The aim is to find, among 11 crystals of space group R32, a crystal whose minimum direct gap is 2.55 eV within 0.10 eV. We use PBEsol in the unnamed code and calculate one candidate at a time. For each candidate the formation energy is already known from earlier calculations:

| candidate | formation energy (eV/atom) |
|---|---|
| YTlO3 | -2.126 |
| SrSc2ZrO6 | -3.307 |
| YGaO3 | -2.649 |
| SrSc2HfO6 | -3.293 |
| SrHfAl2O6 | -3.082 |
| LaLuIn2O6 | -2.456 |
| LaAl2AsO6 | -2.580 |
| BaTiAl2O6 | -2.779 |
| SrSc2TiO6 | -3.163 |
| LaScAl2O6 | -3.283 |
| KLiTa2O6 | -2.684 |

Earlier results for crystals of space group R32 show that those with a higher formation energy mostly have a smaller minimum direct gap. This guides the choice of candidates.

First we calculate LaScAl2O6 and obtain 3.85 eV.

Since the value is too high, we move to KLiTa2O6, which has a higher formation energy (-2.684 eV/atom). The result is 2.58 eV.

So this is the crystal that matches the target of 2.55 eV, and the search ends.